# Screening crystals that contain titanium for their effective electron mass

Among 14 crystals that contain titanium, which one has an effective electron mass of 3.0 mₑ to within 0.1 mₑ? We calculate the effective electron mass with vdW-DF-cx in SIESTA, taking one candidate at a time. We begin from the band gap of the candidates, taken from earlier calculations and given in the table that follows.

| candidate | structure | band gap (eV) |
|---|---|---|
| TiGe2O6 | C222 | 3.805 |
| Hf3TiO8 | I-42m | 3.368 |
| TiCdCl2O2 | Pmm2 | 2.075 |
| Li4ZrTiO6 | C2 | 2.935 |
| TiSn3O8 | I-42m | 1.471 |
| BaSrHfTiO6 | F-43m | 2.474 |
| TiO2 | I4_1/amd | 2.043 |
| TiZnCl2O2 | Pmm2 | 1.960 |
| Ti2GeO6 | C222 | 3.755 |
| BaSrTi2O6 | Pmm2 | 1.811 |
| BaTiO3 | cubic perovskite | 1.768 |
| TiSiC2 | P-4m2 | 0.311 |
| HfTi3N4Cl4 | Cmm2 | 0.801 |
| TiCl4 | P2/c | 2.406 |

We know from earlier results that, within crystals that contain titanium, a larger band gap usually comes with a larger effective electron mass, and we let this guide the choice.

The first candidate is TiZnCl2O2. Its effective electron mass is 1.0 mₑ.

To raise the value, the next candidate is Ti2GeO6, with a larger band gap, namely 3.755 eV. Its result is 3.0 mₑ.

With this value inside the tolerance, the search is complete after two runs, and this crystal is the one sought.